## How the pressure sets the density of H4CSN2 (Pmc2_1)

Using MACE-MPA-0+D3(BJ) in MACE, we will search for the pressure at which the density of H4CSN2 (Pmc2_1) comes to 1.74 g/cm³, allowing a deviation of 0.01 g/cm³. Before you choose, check which settings are available. The calculations exist only for 0, 1, 2 and 4 GPa.

Our first try is at 0 GPa, and it gives 1.47 g/cm³. So far the value is too low. Since pressure raises the density, the next setting should lie on the side this points to, so we try 2 GPa. It gives 1.66 g/cm³. We are moving the right way but have not arrived. A run further on, at 4 GPa, gives 1.74 g/cm³. We are now within the tolerance, which ends the search after three runs.